BN (single layer): finding the share of N replaced by P that gives the wanted in-plane Young's modulus

For BN (single layer), which share of N replaced by P gives an in-plane Young's modulus of 127.23 N/m? A result within 5.00 N/m counts. We find out with GFN1-xTB in tblite 0.8.0. Keep the available settings in mind. They are 0, 16.7, 50, 83.3 and 100 %, and nothing in between.

At 16.7 %, the first run gives 219.28 N/m. Too high. We do not yet know which way the setting should move. A second run at 50 % gives 166.93 N/m.

Using a straight line through the last two runs, we expect the target near 75 %. The closest setting is 83.3 %, and it gives 137.21 N/m. A straight line through the last two points meets the target at roughly 94 %. So we try 100 % next. The result is 124.79 N/m. Good, that is within the tolerance. No more runs are needed.

All the runs above are gathered in the next table. The order is the order in which they were run.

```
share replaced (%)  in-plane Young's modulus (N/m)
16.7                                        219.28
50                                          166.93
83.3                                        137.21
100                                         124.79
```